Let us find the pressure at which Sr2ZrTiO6 (I4/m) reaches a band gap of 3.97 eV, to within 0.01 eV. We try settings one at a time, calculating each with the unnamed plane-wave code at the r2SCANh level. A relaxation with PBE provided the crystal structures for these calculations. The available settings are limited to 0, 2, 4, 6 and 8 GPa.

Run one is at 2 GPa and yields 3.92 eV. Too low so far. To see which way the value moves, we make a second run at 0 GPa, which gives 3.87 eV. The last two runs define a straight line that meets the target at around 4.0 GPa. At 4 GPa, the closest setting, we get 3.97 eV. We are within the tolerance now, and the search stops.